### Searching among crystals that contain zinc for a wanted band gap

Which of 10 crystals that contain zinc has a band gap of 0.844 eV, within 0.090 eV? To find out, I calculated the band gap for one candidate at a time. I used PBE in VASP.

Earlier calculations provide the mean nearest-neighbour distance of all candidates. These values are listed below.

```
candidate    structure  mean nearest-neighbour distance (Å)
MgZn3O4             Cc                                 1.99
ZnCdC2O6           R-3                                 1.49
ZnCdGe2As4         I-4                                 2.51
ZnPb2Te3        I4/mmm                                 2.92
LiZnSb          P4/nmm                                 2.81
ZnCd4HgS6           Cm                                 2.50
Zn2Ga2O5      P6_3/mmc                                 1.98
ZnGa2O4         spinel                                 2.01
LiLu2ZnIn2       P-6m2                                 2.89
Zn3CdTeSe2S       Cmm2                                 2.48
```

We use a trend to guide the search. For crystals that contain zinc, earlier results link a larger mean nearest-neighbour distance to a smaller band gap in most cases.

1. First, LiLu2ZnIn2 is calculated. The result is 0.000 eV.
2. Since the value is too low, the search moves to a smaller mean nearest-neighbour distance. The next candidate is ZnCdGe2As4, with 2.51 Å. It gives 0.000 eV.
3. The result falls short of the target. The next crystal needs a smaller mean nearest-neighbour distance. ZnGa2O4 fits this with 2.01 Å. Its result is 2.291 eV.
4. The last two results define a straight line. On this line, the target lies at a mean nearest-neighbour distance of about 2.33 Å. The next candidate is Zn3CdTeSe2S, with 2.48 Å. It gives 0.789 eV.

This crystal meets the target. No further candidates need to be checked.